Calculations with PET-MAD-S 1.6 in UPET are used to find the pressure at which the mean nearest-neighbour distance of La2LuAl3O9 (Cmmm) equals 2.0062 Å within 0.0010 Å. The available settings are 0, 2.5, 5 and 7.5 GPa. No other setting can be run.

First, 0 GPa: the run gives 2.0140 Å.

It is known that pressure usually brings the atoms closer together. Because the current value is too high, the next run used 2.5 GPa and obtained 2.0062 Å. That result is within the tolerance, and the search stops after two runs.